Which biaxial strain in the (001) plane yields a Fermi velocity of 4.634 ×10⁵ m/s (within 0.020 ×10⁵ m/s) for NbTeF2 (P4/mmm)? We answer with LDA calculations in GPAW. Runs are possible at 0, +1.2, +2.4 and +3.6 %, and at no other setting.

We start at 0 % and obtain 4.930 ×10⁵ m/s. The run at the extreme setting returns a value above the target. This leaves settings on one side only, and the next candidate there is +2.4 %. It yields 4.647 ×10⁵ m/s. With this run the target 4.634 ×10⁵ m/s is met within the tolerance. The search is complete after two runs.